## Screening crystals that contain nickel for a target maximum zone-centre phonon frequency without LO shift

This search aims to find which of 12 crystals that contain nickel reaches a maximum zone-centre phonon frequency without LO shift of 208 cm⁻¹, to within 10 cm⁻¹. The calculations use PET-OMat-S in UPET 0.3.1, one crystal after another. What earlier calculations tell us about the mean nearest-neighbour distance of the candidates is summarised in this table.

| candidate | structure | mean nearest-neighbour distance (Å) |
|---|---|---|
| Al6Ni2Ru | P-3m1 | 2.462 |
| Fe2Ni4PdPt | Amm2 | 2.514 |
| Ti2V2NiSi3 | Pm | 2.427 |
| SrNiCuAs2 | I-4m2 | 2.601 |
| FeNi | CsCl type | 2.459 |
| FeNi3B2 | Fmm2 | 2.131 |
| Zn2CdNiO4 | Amm2 | 2.013 |
| FeNi2SbO6 | R3 | 2.005 |
| TiNi4W | F-43m | 2.490 |
| Co3Ni3Cu2 | R-3m | 2.422 |
| InNi3 | I4/mmm | 2.612 |
| Ni2AgSn | Heusler | 2.673 |

The choice is guided by a trend seen in earlier results for crystals that contain nickel: those with a larger mean nearest-neighbour distance mostly have a lower maximum zone-centre phonon frequency without LO shift. To start with, FeNi3B2 is calculated and gives 492 cm⁻¹. Being too high, the result points towards a larger mean nearest-neighbour distance, so SrNiCuAs2 is tried next. Its mean nearest-neighbour distance is 2.601 Å, and it yields 214 cm⁻¹. The result sits close enough to the target to settle the matter, and the search ends with this crystal after two runs.